At which biaxial strain in the (001) plane does the density of LaAlO3 (cubic perovskite) come to 6.620 g/cm³, within 0.010 g/cm³? I tried to answer this with LDA calculations in GPAW 26.7.0. Only the following settings could be computed: 0, +0.75, +1.5 and +2.25 %.

My first run, at 0 %, gives 6.752 g/cm³. So far the value was too high. It is well established that stretching a crystal usually lowers its density, so the next setting to try was +0.75 %, and it gave 6.687 g/cm³.

Drawing a straight line through the last two results, I expect the target near +1.52 %. I ran the closest available setting, +1.5 %, and got 6.622 g/cm³. That result lies within the tolerance, so three runs were all it took.